I wanted the biaxial strain in the (11-20) plane at which MgCdSn2O6 (R3) has a minimum direct gap of 1.569 eV, to within 0.007 eV. To find it, I ran PBEsol in SIESTA. I used structures that had already been relaxed with PBE. Runs are possible at -1.5, -0.75, 0, +0.75 and +1.5 % and at no other settings.

Starting at -1.5 %, I get 1.591 eV. Since the starting setting was already an extreme one and the result was too high, I could only move in one direction. The next run, with 0 %, gives 1.547 eV. A straight line through the last two runs reaches the target at about -0.75 %. The nearest setting available is -0.75 %, which gives 1.571 eV. That is close enough to 1.569 eV, so I ended the search here.